Using VASP with HSE06, we change the biaxial strain in the (100) plane for B3PN2 (Imm2) until its minimum direct gap lies within 0.020 eV of 1.244 eV. All crystal structures had been relaxed with PBEsol before these calculations. You can run the calculation at 0, +1.2, +2.4 and +3.6 %, but at no other setting.

Starting point: +1.2 %, giving 1.375 eV.

The value is too high, and with only one run the direction is open, so a second run is made at +3.6 %. Result: 1.119 eV.

A linear estimate based on the last two runs gives about +2.4 %. The closest setting available is +2.4 %, with 1.248 eV.

That meets the target 1.244 eV within the tolerance. Search complete after three runs.